At what biaxial strain in the (0001) plane does the volume per atom of CdPbI4 (P3m1) reach 39.9 Å³, within 0.1 Å³? To be settled by PBE+D3(BJ) calculations in the unnamed code. Possible settings for the runs: 0, +1.2, +2.4 and +3.6 % only.

Starting at 0 % gives 38.4 Å³. As the value is too low and stretching a crystal usually gives it more volume, the search moves to +2.4 %. This gives 39.5 Å³. Drawing a straight line through the last two points puts the target near +3.3 %. The closest setting on offer is +3.6 %. Result: 40.0 Å³. Inside the tolerance, so search finished. Total: three runs.